## Share of Ni replaced by Pd as a control parameter for the volume per atom of Ni2CuSn (Heusler)

This section determines which share of Ni replaced by Pd brings the volume per atom of Ni2CuSn (Heusler) to 14.39 Å³ within 0.10 Å³, using r2SCAN in VASP. Calculations are available only at 0, 25, 50, 87.5 and 100 %.

A first calculation at 87.5 % yields 15.16 Å³.

The result lies above the target. To find out which way to move, a second run is made at 25 %, giving 13.70 Å³.

A straight line through the last two runs reaches the target at about 55 %. The nearest available setting is 50 %, which gives 14.32 Å³.

This lies within the tolerance, and the search ends after three runs.